The question here is at which biaxial strain in the (0001) plane the volume per atom of Zn7Se3S4 (R3m) reaches 20.099 Å³, within 0.070 Å³. We answer it with PBEsol calculations in VASP. Keep in mind that runs are possible only at -2.4, -1.2, 0, +1.2 and +2.4 %, and at no other setting.

At 0 %, our first calculation comes out at 20.553 Å³. The value so far is too high. We know that stretching a crystal usually gives it more volume, so the next setting should be on the side this points to. That is -2.4 %, and it gives 19.906 Å³. From the last two runs, a linear estimate says about -1.7 %. We go to -1.2 %, as close as we can get, and the result is 20.232 Å³. So the search ends without a setting that works. The results for -2.4 % and -1.2 % sit on either side of 20.099 Å³, and each is outside the tolerance. Of the two, -1.2 % comes closest, with 20.232 Å³. Drawing a straight line between them, we would reach the target at roughly -1.7 %.